Target: a mean nearest-neighbour distance of 1.4968 Å for GaB3N4 (Imm2), within 0.0005 Å. The pressure is varied in rev-vdW-DF2 runs with VASP 6.6.1. Runs are possible only at 0, 2, 4, 6 and 8 GPa.

The first run, at 4 GPa, gives 1.5019 Å. Because pressure usually brings the atoms closer together, a value that is too high points to 6 GPa as the next setting. It gives 1.4994 Å.

From the last two runs, a straight line points to about 8.1 GPa. Running at the nearest setting, 8 GPa, gives 1.4970 Å. This meets the target of 1.4968 Å within tolerance, and no further runs are needed.

For reference, here are all runs described above, in the order they were made:

```
pressure (GPa),mean nearest-neighbour distance (Å)
4,1.5019
6,1.4994
8,1.4970
```